Let us find the share of Se replaced by Te at which Cd4Se3S (P-43m) reaches a lattice parameter a of 6.20 Å, to within 0.02 Å. We try settings one at a time, calculating each with LAMMPS at the Stillinger-Weber level. Only the settings 0, 33.3, 66.7 and 100 % are open to us, so we work with these.

At 0 %, the first calculation gives 6.00 Å. We began at one end of the range and got a value below the target. The search can only continue in one direction now. Trying 33.3 % gives 6.10 Å. Drawing a straight line through the last two points, we expect the target near 67 %. We run the closest setting, 66.7 %, and get 6.21 Å. The result falls within the tolerance, so the search is finished after three runs.